The volume per atom of C (diamond) should come to 23.970 Å³, within 0.900 Å³. The question is which share of C replaced by Ge achieves this. Runs with GFN1-xTB in tblite are used to find out. Settings are fixed in advance. They are 0, 12.5, 50, 75 and 100 %, and runs are possible at these only.

The search starts at 75 %. The result is 18.280 Å³. The value is below the target. One run does not show which way to go. So a second run is made at 100 %, giving 24.380 Å³. The target is met. The search ends here, after two runs. By interpolation, the setting for exactly 23.970 Å³ is about 98.3 %.